Calculations with HSEsol in the unnamed plane-wave code, one candidate at a time, are used to find which of 9 crystals of space group R3m has a minimum direct gap of 0.43 eV, allowing 0.08 eV. Before these calculations, the crystal structures had been relaxed with a different method, r2SCAN. The following table gives the known mean atomic mass for every candidate.

```
candidate   mean atomic mass (u)
Al3InSb2P2                    63
Ge2SnN4                       46
Y3Sc4N7                       39
HgSnCO                        87
HfGe2N4                       54
HgZnTe2                      130
Ge2SiN4                       33
In4CdSb4S                    109
Ga4SbAsP2                     67
```

For crystals of space group R3m, previous calculations show that those with a higher mean atomic mass usually have a smaller minimum direct gap, and the search makes use of this trend.

To start with, HfGe2N4 is calculated and gives 2.17 eV. Since the value is above the target, the search moves to a crystal with a higher mean atomic mass, namely In4CdSb4S (109 u), which gives 0.16 eV. Being too low, the result points towards a lower mean atomic mass, so HgSnCO is tried next. Its mean atomic mass is 87 u, and it yields 0.23 eV. Since the value is below the target, the search moves to a crystal with a lower mean atomic mass, namely Ga4SbAsP2 (67 u), which gives 0.42 eV. That falls inside the tolerance, so this is the crystal the search set out to find.